## Control of the density of MgSnN2 (P3m1) by pressure

The aim was to find the pressure that brings the density of MgSnN2 (P3m1) to 5.8 g/cm³, within 0.1 g/cm³. The calculations used PET-OMAD-S in UPET. Calculations are available only at 0, 5, 10 and 20 GPa.

A first calculation at 5 GPa yielded 5.3 g/cm³.

So far the result is too low. It is known that pressure raises the density. The search therefore moves to 10 GPa. There the value is 5.4 g/cm³.

The last run approached the target but did not reach it. The next run, further along at 20 GPa, yielded 5.7 g/cm³.

This lies within the tolerance of the target value. No further runs are needed.